Finding a crystal with a given effective electron mass among crystals of space group C2/m that contain oxygen

Calculations with PBE in SIESTA 5.4.2 were used to find, among 9 crystals of space group C2/m that contain oxygen, one whose effective electron mass is 0.39 mₑ, within 0.02 mₑ. One candidate was calculated at a time.

Earlier calculations have already provided the band gap of every candidate. These values are listed here:

```
candidate     band gap (eV)
Al2Ga2GeO8             2.70
Zn2AlGa2InO8           2.05
HgSiO3                 0.46
NaLiCO3                4.19
AlInO3                 2.21
Hf6SiSnO16             2.31
Y4Hf2TiSnO14           2.99
LaTaPb2O6              1.89
Na2HfZnO4              2.88
```

The candidates were chosen with the help of earlier results for crystals of space group C2/m that contain oxygen, in which a larger band gap mostly goes together with a larger effective electron mass.

The first candidate taken was Zn2AlGa2InO8, and its effective electron mass came out as 0.23 mₑ.

To bring the result up, Hf6SiSnO16 was taken next, as its band gap of 2.31 eV is larger. It gave 0.52 mₑ.

The last two results, joined by a straight line, reach the target at a band gap of about 2.19 eV. The candidate nearest to this, AlInO3 (2.21 eV), gave 0.28 mₑ.

Based on the runs so far and the rule that guided them, a band gap between 2.21 eV and 2.31 eV would be required. None of the remaining candidates lies in that interval, so the search has been ended. AlInO3 came closest, at 0.28 mₑ.